For Al3InO6 (R3), which biaxial strain in the (0001) plane gives a strain normal to the plane of 0.572 % within 0.100 %? Calculations with PBEsol in VASP answer this. The calculations cover -2, -1, +1 and +2 %. No other settings are available.

We begin at +1 % and get -0.621 %. The value so far is too low. Since a crystal that is stretched in a plane usually gets thinner across it, the next setting is -1 %. It gives 0.638 %. Result accepted: -1 %, with 0.638 %. Total: two runs. For reference, interpolation puts exactly 0.572 % at about -0.90 %.